We have 13 crystals of three elements. We look for one with a minimum direct gap of 1.303 eV, within 0.070 eV. Each candidate is calculated separately with r2SCAN+D3(BJ), using VASP 6.6.1. The crystal structures were relaxed beforehand with r2SCAN.

The mean atomic mass of each candidate is already known. It is listed below.

```
candidate        mean atomic mass (u)
HgSiO3 (R32)                    55.33
LaLuSe3 (C2/m)                 110.16
CsSnP (P4/nmm)                  94.20
MgZnO2 (P3m1)                   30.42
Cd2TeS (R3m)                    96.12
Al6As5P (Cm)                    47.29
AlGa2As3 (P3m1)                 65.20
CdHgS2 (Pca2_1)                 94.28
AlIn2P3 (Cc)                    58.26
MgZn3O4 (Cm)                    35.56
Cd3Se2S (I-4m2)                 87.87
CdSnO2 (P2_1/m)                 65.78
K2SnI6 (Fm-3m)                 106.48
```

What do earlier results tell us? For crystals of three elements, the minimum direct gap is mostly smaller when the mean atomic mass is higher. We pick candidates with this in mind.

First we calculate K2SnI6. This gives 0.284 eV. The result lies below the target. So we turn to AlGa2As3, which has a lower mean atomic mass of 65.20 u. Its value is 1.244 eV. The search ends here, since this crystal is the one we looked for.